# Screening films that contain tellurium for a chosen electron affinity

We are looking among 13 films that contain tellurium for one with an electron affinity of 3.921 eV, give or take 0.030 eV. Each candidate is calculated separately with PBEsol in GPAW 26.7.0. The crystal structures were relaxed beforehand with r2SCAN, a different method from the one used here.

We already have the band gap for all candidates from earlier calculations. Here they are.

| candidate | crystal structure | film | band gap (eV) |
|---|---|---|---|
| GeSnTeSe(11-20) | R3m | 6.3 Å | 0.72 |
| TiRuTe(110) | half-Heusler | 8.6 Å | 0.29 |
| MgTe(110) | rock salt | 8.4 Å | 0.88 |
| ZnHg2Te3(010) | Imm2 | 13.8 Å | 0.61 |
| MgCd2Te2Se(010) | Cm | 9.0 Å | 1.77 |
| Mg2TeSe(11-20) | – | 8 Å, Te at the surface | 2.66 |
| Mg5Te3Se2(100) | C2/m | 4.6 Å | 1.26 |
| HgCdTe2(11-20) | R3m | 9.4 Å | 0.96 |
| Cd3TeSeS(100) | Imm2 | 4.4 Å | 1.81 |
| Zn2BeTeS2(010) | Imm2 | 3.9 Å | 2.15 |
| Pb2TeS(11-20) | R-3m | 8.9 Å | 1.11 |
| MgCdHgTe3(010) | Imm2 | 4.6 Å | 1.79 |
| Cd2TeSe(11-20) | P3m1 | 6.7 Å | 1.73 |

We can use what is known for films that contain tellurium. In earlier results, those with a larger band gap mostly had a smaller electron affinity, so that is how we pick.

Starting with HgCdTe2(11-20), we get 4.184 eV. That is too high, so the next pick has a larger band gap: Mg5Te3Se2(100), at 1.26 eV. It gives 4.158 eV. Since that is too high, we choose Cd2TeSe(11-20), with a larger band gap of 1.73 eV, and obtain 3.914 eV. That is close enough to 3.921 eV. This crystal is the answer, and the search took three runs.